**A search of crystals that contain aluminium for a given mean nearest-neighbour distance**

The mean nearest-neighbour distance is to be calculated with PET-OMat-S in UPET, one crystal at a time, until one of 10 crystals that contain aluminium is found with a value of 2.325 Å, within 0.030 Å.

The mean atomic mass of each candidate is already known and is listed below.

| candidate | mean atomic mass (u) |
|---|---|
| Al2PN (Ima2) | 25 |
| AlCuAg (Pmmm) | 66 |
| ScAl3Ga4N8 (Pm) | 32 |
| Al2GaIn2N5 (Imm2) | 42 |
| VMn2Al (Heusler) | 47 |
| TiTaAlC (P6_3mc) | 67 |
| Al3Pt2 (P-3m1) | 94 |
| TaAlO4 (I4_1md) | 45 |
| HfAlAu (half-Heusler) | 134 |
| AlPt (CsCl type) | 111 |

The choice of candidates is guided by a trend seen in earlier results for crystals that contain aluminium: where the mean atomic mass is higher, the mean nearest-neighbour distance is mostly larger as well.

TaAlO4 is calculated first, and its mean nearest-neighbour distance is 1.918 Å. The value is too low. We move to a higher mean atomic mass and take Al3Pt2 (94 u), which gives 2.529 Å. Assuming a linear relation through the last two results, the target corresponds to a mean atomic mass of about 78 u. The remaining candidate closest to this is TiTaAlC, with a mean atomic mass of 67 u, and it yields 2.321 Å. This value satisfies the tolerance, and the search among the crystals stops with this one.